Task: find the pressure at which Ba2TiSnO6 (Pmm2) has a density of 6.73 g/cm³ (tolerance 0.03 g/cm³). Method: PBE, in VASP 6.6.1. Restriction: the setting is limited to 0, 3, 6, 9 and 12 GPa.

Starting at 0 GPa: 6.34 g/cm³. It is known that pressure raises the density. With the value too low, the search moves to 6 GPa, which gives 6.62 g/cm³. By a straight line through the last two points, the target lies at about 8.4 GPa. Next run at 9 GPa, the nearest possible setting, gives 6.74 g/cm³. That meets the target of 6.73 g/cm³ within the tolerance, so no further run is needed.